### Finding the right biaxial strain in the (010) plane for a target volume per atom in VCu3Se2S2 (Cmm2)

At which biaxial strain in the (010) plane does the volume per atom of VCu3Se2S2 (Cmm2) come to 20.62 Å³, within 0.07 Å³? I tried to answer this with PBE calculations in VASP 6.6.1. Only the following settings could be computed: -2.4, -1.2, 0, +1.2 and +2.4 %.

My first run, at 0 %, gives 21.23 Å³. So far the value was too high. It is well established that stretching a crystal usually gives it more volume, so the next setting to try was -1.2 %, and it gave 20.91 Å³. Drawing a straight line through the last two results, I expect the target near -2.3 %. I ran the closest available setting, -2.4 %, and got 20.59 Å³. That result lies within the tolerance, so three runs were all it took.